Searching crystals that contain oxygen for a target effective hole mass

Which of 10 crystals that contain oxygen has an effective hole mass of 1.514 mₑ, within 0.100 mₑ? We calculated the effective hole mass with PBEsol+D3(BJ) in GPAW 26.7.0, one candidate at a time. Before these calculations, the structures were relaxed with PBE. The table below lists the band gap of each candidate from earlier calculations.

| candidate | structure | band gap (eV) |
|---|---|---|
| Mg2PbO4 | spinel | 0.5 |
| MgZnGa4O8 | F-43m | 2.6 |
| Au2BiAsO8 | C2 | 1.1 |
| KBe2BCl2O3 | R32 | 5.5 |
| BaO2 | I4/mmm | 2.1 |
| MgZnCd2O4 | Pm | 0.4 |
| AlGaIn2O6 | P-6m2 | 1.5 |
| Na2AlGaSi4O12 | C2 | 4.5 |
| Au2AsPO8 | C2 | 1.6 |
| SiGeSn2O8 | Pm | 1.1 |

Among crystals that contain oxygen, a larger band gap mostly goes with a larger effective hole mass, according to earlier results. This trend guided the search.

We began with AlGaIn2O6, which gives 1.822 mₑ. The result exceeds the target. Au2BiAsO8, with its smaller band gap of 1.1 eV, gives 4.210 mₑ. The result for Au2BiAsO8 moved away from the target, against the rule of thumb. The band gap is not all that counts. To lower the result, we chose MgZnCd2O4, whose band gap is smaller (0.4 eV). This gives 0.325 mₑ. A linear estimate places the target near a band gap of 0.6 eV. The closest remaining candidate is Mg2PbO4, with 0.5 eV, which gives 1.555 mₑ. Its value matches 1.514 mₑ within the tolerance, so this crystal is the one we looked for.